### Thickness of a film with (10-10) faces at which MgTe (wurtzite) attains the wanted electron affinity

The thickness of a film with (10-10) faces at which the electron affinity of MgTe (wurtzite) reaches 3.86 eV within 0.02 eV is sought. It is determined by LDA calculations with CP2K 2026.2. Structures relaxed beforehand with PBE were used. Runs are restricted to 4, 8, 12 and 16 Å, and no other settings can be used.

The calculation at 16 Å yields 3.97 eV. The opening run at the outermost setting gave too high a value. The search was accordingly continued on the only side left, with 8 Å, for which 3.86 eV was obtained. This is within the tolerance, and the search ends.